We want to find the biaxial strain in the (001) plane at which the density of Co3PdPt2O6 (C2/m) reaches 10.92 g/cm³, within 0.04 g/cm³. We answer this with calculations using PBEsol in VASP 6.6.1. The runs are limited to -2.4, -1.2, 0, +1.2 and +2.4 %.

We begin with a run at -1.2 %. It gives 10.75 g/cm³. The result was too low, so the setting had to change. From physics, stretching a crystal usually lowers its density. This points to -2.4 %, which gave 10.94 g/cm³. That is close enough to the target of 10.92 g/cm³. The search stops here. If we interpolate between the runs, the value would be exactly 10.92 g/cm³ at about -2.27 %.